Search over biaxial strain in the (111) plane for the target minimum direct gap of BP (zinc blende)

For BP (zinc blende), we vary the biaxial strain in the (111) plane and calculate the minimum direct gap with PBEsol in Quantum ESPRESSO until it meets 3.185 eV, within 0.030 eV. The available runs cover -3.6, -2.4, -1.2 and 0 % and no other settings.

The first run, at 0 %, gives 3.380 eV. An extreme setting gives the first value, and that value is too high. The search therefore continues on the one remaining side with -2.4 %, which returns 2.970 eV. The last two runs, joined by a straight line, point to roughly -1.1 %. At -1.2 %, the nearest available setting, the result is 3.192 eV. The result matches the target of 3.185 eV within the tolerance, and the search stops after three runs.

The table below lists all runs described above in the order in which they were made.

| strain (%) | minimum direct gap (eV) |
|---|---|
| 0 | 3.380 |
| -2.4 | 2.970 |
| -1.2 | 3.192 |